### Finding the share of Sb replaced by As that gives InSb (I-4m2) the wanted density

The aim is to find the share of Sb replaced by As at which InSb (I-4m2) reaches a density of 6.931 g/cm³, to within 0.010 g/cm³. We use PBE calculations, run in the unnamed code. The settings we can compute are limited to 0, 25, 50, 75 and 100 %.

The starting point is 50 %, with a result of 6.846 g/cm³. That is too low, and one run does not tell us which way to go, so we try a second run at 75 %. It gives 6.772 g/cm³. Drawing a straight line through the last two results puts the target at about 21 %. We run at 25 %, the closest setting available, and get 6.889 g/cm³. Following a straight line through the last two runs, the target falls at about 7 %. So the next run is at 0 %, the nearest available setting, giving 6.937 g/cm³. That falls within the tolerance, which finishes the search after four runs.